The question here is the strain along [111] under uniaxial stress at which the uniaxial stress of InSb (zinc blende) comes to -1.097 GPa, within 0.100 GPa. It is answered by calculations with PBEsol in Quantum ESPRESSO. Calculations can be done at -1.6, -0.8, +0.8 and +1.6 % and at no other setting.

The first value, obtained at +1.6 %, is 1.056 GPa.

It is known that more stretching needs more tensile stress. With the current value too high, the search continues at -0.8 %, which yields -0.506 GPa.

By a linear estimate from the last two runs, the target lies at about -1.71 %. The next run is at -1.6 %, the nearest available setting, and gives -1.055 GPa.

The result lies close enough to -1.097 GPa, so the search stops after three runs.